Which pressure brings the effective electron mass of NbCl3O (P4_2/mnm) to 1.02 mₑ, within 0.01 mₑ? The answer is sought with r2SCAN+D3(BJ) in VASP. Calculations are available only at the following settings: 0, 1.5, 3 and 4.5 GPa.

We start at 0 GPa and obtain 1.10 mₑ.

Starting at an extreme setting gave a value above the target. The remaining candidates therefore all lie on one side, and 3 GPa is tried next. The result is 1.02 mₑ. This lies within the tolerance of the target, so the search ends after two runs.